**Determination of the biaxial strain in the (0001) plane that yields a target density in YSc2In2N5 (R-3m)**

The aim is to identify the biaxial strain in the (0001) plane for which YSc2In2N5 (R-3m) exhibits a density of 6.301 g/cm³ within 0.009 g/cm³. The calculations employ PBE as implemented in VASP. The set of settings at which runs were possible comprises -1.5, -1, -0.5 and 0 % and no others.

The first run, at 0 %, gives 6.228 g/cm³. The value obtained so far is too low. Since stretching a crystal usually lowers its density, the next run used -0.5 %, which gave 6.274 g/cm³. A linear estimate from the last two runs gives about -0.79 %. The nearest setting that can be used is -1 %, yielding 6.321 g/cm³. With the target of 6.301 g/cm³ falling between the results for -1 % and -0.5 %, and no further setting available between them, the search ends without a result inside the tolerance. The nearest value, 6.321 g/cm³, is obtained for -1 %. By linear interpolation, the target would correspond to approximately -0.79 %.